**Adjusting thickness of a film with (11-20) faces to reach a target density of states near the Fermi level in NbN (WC type)**

At which thickness of a film with (11-20) faces does NbN (WC type) have a density of states near the Fermi level of 0.40 states/eV per atom, to within 0.02 states/eV per atom? Calculations with PBE in CP2K are used to answer this. Runs are possible only at the following settings: 4.4, 7.4, 10.4 and 13.3 Å.

The first run, at 7.4 Å, gives 0.56 states/eV per atom.

Since the value is too high and a single run gives no direction, 10.4 Å is tried next, with a result of 0.46 states/eV per atom.

Next comes 13.3 Å, further along the same direction, because the last step was too small. The result is 0.39 states/eV per atom.

Here the result falls within the tolerance around the target 0.40 states/eV per atom, and the search ends.